Pressure required for a target lattice parameter b in TiTa2NbN4 (P2/m)

This search finds the pressure for which TiTa2NbN4 (P2/m) reaches a lattice parameter b of 3.048 Å, with a tolerance of 0.001 Å. Runs use PET-OMAD-S in UPET. Calculations can be set up at 0, 1.5, 3 and 6 GPa and at no other settings.

The first run, at 0 GPa, gives 3.070 Å. The current value is too high, and pressure usually shortens the lattice parameters. The search therefore moves to 1.5 GPa. The result there is 3.064 Å.

The last two runs, joined by a straight line, meet the target at roughly 5.5 GPa. The next run is at 6 GPa: 3.048 Å. With this result inside the tolerance, the search ends. It took three runs.